Which of 11 crystals that contain tin has a formation energy of -2.6487 eV/atom, to within 0.1000 eV/atom? To answer this, the formation energy is calculated for one candidate at a time, with PBE in SIESTA.

The following table shows the volume per atom of the candidates, as found in earlier calculations.

```
candidate     structure  volume per atom (Å³)
Li4Cd2GeSnS8         Pm                22.880
Na2Sn2O3           R-3m                19.256
Si2GeSnO8          Cmmm                 9.725
Ba3ZrSn2O9         Cmmm                14.957
CuAuSnBi           Pmm2                23.243
SiSn              I-4m2                22.264
Sr2TaSnO6        P4/mmm                14.417
BaZr2SnO6        P4/mmm                14.882
SrLaSn2O6           R32                14.935
Cu2AuPdSn2         I4mm                17.963
MoSnO5             Amm2                14.742
```

Earlier results for crystals that contain tin show that those with a larger volume per atom mostly have a higher formation energy. This guides the choice of the next candidate.

The first candidate is BaZr2SnO6, whose formation energy comes out as -2.9075 eV/atom.

The result is below the target. We therefore move to a larger volume per atom and take Ba3ZrSn2O9 (14.957 Å³), which gives -2.6950 eV/atom.

Since this agrees with -2.6487 eV/atom, the crystal sought has been found, after two runs.